### Matching a wanted formation energy within crystals that contain lanthanum

The aim is to find which of 10 crystals that contain lanthanum has a formation energy of -1.4714 eV/atom to within 0.0800 eV/atom. Candidates are taken one at a time and calculated with PBEsol in VASP 6.6.1. Earlier calculations provide the volume per atom of every candidate, as summarized in the following table.

```
candidate          structure  volume per atom (Å³)
La5Si3                I4/mcm                  26.6
BaLaAg10                Pmmm                  21.7
Ba2Li3LaO7              Pmmm                  13.5
LaScBe2O5                 Cc                  10.9
La2CdPd4Pb             P-3m1                  21.5
LaAlS3      cubic perovskite                  19.7
La2Ti2TeO5            P4/mmm                  15.3
LaYBr6                   P-6                  29.0
LaNiAsO               P4/nmm                  16.9
La2SeSO2              Cmc2_1                  19.5
```

Earlier results for crystals that contain lanthanum show that those with a larger volume per atom mostly also have a higher formation energy. We used this to guide the choice of candidates.

Our first candidate, LaNiAsO, gives a formation energy of -1.9424 eV/atom.

Too low, so we move to a larger volume per atom. The candidate La2SeSO2 has 19.5 Å³ and gives -2.6939 eV/atom.

Here the result for La2SeSO2 went against the trend in volume per atom, moving away from the target. We take this into account and continue. Since the value is too low, the next choice is La5Si3, with a larger volume per atom of 26.6 Å³. Its result is -0.6379 eV/atom.

A straight-line estimate through the latest two results gives a volume per atom of about 23.7 Å³. Of the candidates not yet calculated, BaLaAg10 lies nearest, at 21.7 Å³, and yields -0.0385 eV/atom.

BaLaAg10 did not behave as the rule of thumb predicts, so the volume per atom is not all that counts. The search continues from here. To bring the value down, we take LaAlS3, which has a smaller volume per atom (19.7 Å³). This gives -1.4619 eV/atom.

The result for LaAlS3 is -1.4619 eV/atom, close enough to -1.4714 eV/atom. That ends the search after five runs.